# Matching a target maximum atomic spin moment in CaNi4O8 (R-3m) by varying the biaxial strain in the (0001) plane

The biaxial strain in the (0001) plane is sought at which the maximum atomic spin moment of CaNi4O8 (R-3m) reaches 1.20 μB, within 0.01 μB. This is answered by calculations with PBE in VASP. Calculations can be carried out at -3.6, -2.4, -1.2 and 0 %, and at no other settings.

The starting point is 0 %. There, 1.33 μB is found. Too high a value was returned by the first run. That run had been made at an extreme setting. For this reason the remaining candidates all lie on one side, and -1.2 % is taken next. The result is 1.27 μB. From a linear estimate, the target is expected near -2.6 %. So -2.4 % is used, as the closest setting. The result is 1.20 μB. This is within the tolerance, and the search ends.

A summary of every run is given in the following table, in the order of calculation.

```
strain (%)  max. spin moment of an atom (μB)
0                                       1.33
-1.2                                    1.27
-2.4                                    1.20
```